Determination of the biaxial strain in the (0001) plane that gives MoSeS (R3m) the required density

This section describes a search for the biaxial strain in the (0001) plane that brings the density of MoSeS (R3m) to 6.425 g/cm³, within 0.020 g/cm³. All runs use PBE+D3(BJ) in VASP. The set of admissible settings is restricted to -2, -1, 0, +1 and +2 %.

The search begins at 0 %, where the result is 6.232 g/cm³.
At this stage the result is too low. It is known that stretching a crystal usually lowers its density. The search therefore moves to −1 %, where the calculated value is 6.322 g/cm³.
A linear estimate based on the last two results places the target near −2.1 %. The run is made at the closest available setting, −2 %, and yields 6.413 g/cm³.
The deviation from 6.425 g/cm³ is within the tolerance. The search is therefore complete after three runs.

The following table records every run described above, in the order of execution.

\begin{tabular}{lr}
\hline
strain (\%) & density (g/cm³) \\
\hline
0 & 6.232 \\
-1 & 6.322 \\
-2 & 6.413 \\
\hline
\end{tabular}